A density of 8.509 g/cm³, within 0.030 g/cm³, was sought for Zr2Pb3O7 (I4/mmm) by varying the pressure. All runs were performed with r2SCAN in VASP 6.6.1. Only the values 0, 3, 6 and 12 GPa can be sampled in the calculations.

At 0 GPa, the first calculation yielded 8.356 g/cm³.

Because pressure raises the density, a value that is too low indicates on which side the next setting should lie. Accordingly, 3 GPa was tried, with a result of 8.520 g/cm³.

As this falls within the tolerance, no further settings were examined.

Exactly 8.509 g/cm³ would be obtained at about 2.80 GPa, according to interpolation between the runs.